### Searching among films with (11-20) faces for a prescribed minimum direct gap

Which of 9 films with (11-20) faces has a minimum direct gap of 3.53 eV, within 0.08 eV? Calculations with HSE06 in VASP answer this, one candidate at a time.

Previous calculations have already established the mean nearest-neighbour distance of the candidates, and these values are listed here.

```
candidate         crystal structure    film  mean nearest-neighbour distance (Å)
MgS(11-20)                 wurtzite  18.1 Å                                2.418
MgSnPbSe3(11-20)               P3m1   4.1 Å                                2.674
ZnAlSbTe(11-20)                 R3m   4.3 Å                                2.603
AlCdAsSe(11-20)                 R3m   8.2 Å                                2.459
GaSiO3(11-20)                 P-31m   7.0 Å                                1.744
SrGeTeO6(11-20)                P312   5.1 Å                                1.867
AlInAs2(11-20)                 P3m1   4.1 Å                                2.449
Ge2TeSe(11-20)                  R3m   8.2 Å                                2.629
ZnAlAsSe(11-20)                 R3m   8.0 Å                                2.410
```

Earlier results for films with (11-20) faces show that those with a larger mean nearest-neighbour distance mostly have a smaller minimum direct gap. This guides the choice among the candidates.

A first calculation, for MgSnPbSe3(11-20), gives 2.73 eV. To raise the result, a crystal with a smaller mean nearest-neighbour distance is chosen, namely ZnAlAsSe(11-20) at 2.410 Å, and it yields 2.83 eV. The value is below the target, and the next candidate is therefore SrGeTeO6(11-20), whose mean nearest-neighbour distance of 1.867 Å is smaller. Its result is 3.90 eV. The search ends after three runs without a crystal that meets the requirement. Both the values obtained and the guiding rule indicate that a mean nearest-neighbour distance between 1.867 Å and 2.410 Å would be needed, yet no untried candidate has a mean nearest-neighbour distance in that range. Of the crystals examined, SrGeTeO6(11-20) came nearest, with 3.90 eV.